# Target band gap in crystals that contain bismuth

The question is which of 12 crystals that contain bismuth reaches a band gap of 3.8 eV, with a tolerance of 0.1 eV. Candidates are calculated individually with GLLB-SC in GPAW 26.7.0. The crystal structures were relaxed with PBE before these calculations.

Known values of mean atomic mass for all candidates are listed here.

```
candidate    structure  mean atomic mass (u)
BaMg2Bi2         P-3m1                   121
BaSrMg4Bi4       P-3m1                   116
Ti3Bi4O12         C2/m                    62
AuSn2BiO6         Pmm2                    74
Li2NbBiO6          R-3                    41
BiVO4         I4_1/amd                    54
AgBiS2            R-3m                    95
ScAl2BiO6           R3                    40
KSrTiBiO6        F-43m                    48
Ca2Mg4Bi3As         Cm                    88
Ga2InBiO6           R3                    56
CaBi2O4           Imma                    75
```

The candidates are crystals that contain bismuth. For such crystals that contain bismuth, earlier results link a higher mean atomic mass with a smaller band gap in most cases. The choice relies on this link.

ScAl2BiO6 is calculated first and gives 5.2 eV. The result is too high, so the next candidate has a higher mean atomic mass: AuSn2BiO6, at 74 u. It gives 1.9 eV. Fitting a straight line to the last two points gives a target mean atomic mass near 54 u. BiVO4, with 54 u, is the nearest candidate left and gives 3.9 eV. This crystal is the one that was looked for, and the search ends here.